The question is which of 17 crystals of space group I4/mcm has a minimum direct gap of 2.782 eV, to within 0.100 eV. The minimum direct gap is calculated for one candidate at a time with mBJ in VASP 6.6.1. These runs used structures relaxed previously with r2SCAN. Each candidate's mean atomic mass is already on hand and is given in the table below.

| candidate | mean atomic mass (u) |
|---|---|
| TlBiSe2 | 142.83 |
| TlSe | 141.68 |
| Tl3SeO4F | 86.12 |
| GaInSe2 | 85.62 |
| SrTiO3 | 36.70 |
| SrSnO3 | 50.87 |
| TlS | 118.22 |
| SrHfO3 | 62.82 |
| YScO3 | 36.37 |
| CaTiO3 | 27.19 |
| GaBiO3 | 65.34 |
| ScBiO3 | 60.39 |
| InTlSe2 | 119.29 |
| AlBiO3 | 56.79 |
| InTlS2 | 95.83 |
| InAgI2 | 119.12 |
| InTlTe2 | 143.60 |

The choice is steered by earlier results for crystals of space group I4/mcm, in which mean atomic mass and minimum direct gap mostly move in opposite directions, a higher mean atomic mass going with a smaller minimum direct gap.

First up is SrSnO3, which gives 3.142 eV. That is too high, so a crystal with a higher mean atomic mass is next: ScBiO3, whose mean atomic mass is 60.39 u. It gives 2.129 eV. Linear estimate from the last two results: a mean atomic mass of about 54.25 u. The closest remaining candidate is AlBiO3, at 56.79 u, which gives 2.728 eV. That is the one. Three runs in all.